Target mean nearest-neighbour distance for ZnCdSeS (Pmm2): a search over the biaxial strain in the (001) plane

This section describes how I searched for the biaxial strain in the (001) plane at which the mean nearest-neighbour distance of ZnCdSeS (Pmm2) equals 2.4557 Å within 0.0010 Å, with calculations at the MACE-MPA-0 level in MACE. Only -3, -2, -1 and 0 % can be used as settings.

A first run at -1 % results in 2.4592 Å.

At this point the result was too high. It is known that stretching a crystal usually moves its atoms apart, so the next run used -2 % and gave 2.4525 Å. Since the target of 2.4557 Å lies between the results of the adjacent settings -2 % and -1 %, and neither is within the tolerance, the search stops here without a match. I take -2 % as the closest setting (2.4525 Å). A linear estimate puts the target at about -1.5 %.